The volume per atom of 8 crystals of the ReO3 type is calculated one by one with PBEsol (unnamed code) until one reaches 36.0 Å³ within 0.8 Å³. Mean atomic mass of each candidate, already known:

| candidate | mean atomic mass (u) |
|---|---|
| MnBr3 | 73.7 |
| CoCl3 | 41.3 |
| TaF3 | 59.5 |
| ScF3 | 25.5 |
| WTe3 | 141.7 |
| Cu3N | 51.2 |
| LuI3 | 138.9 |
| InCl3 | 55.3 |

The choice of candidates relies on earlier results for crystals of the ReO3 type, in which a higher mean atomic mass has mostly come with a larger volume per atom. Run 1, ScF3: volume per atom 16.2 Å³. This is too low, so the next candidate has a higher mean atomic mass: MnBr3, with 73.7 u. It gives 36.1 Å³. Accepted as the crystal looked for. Total: two runs.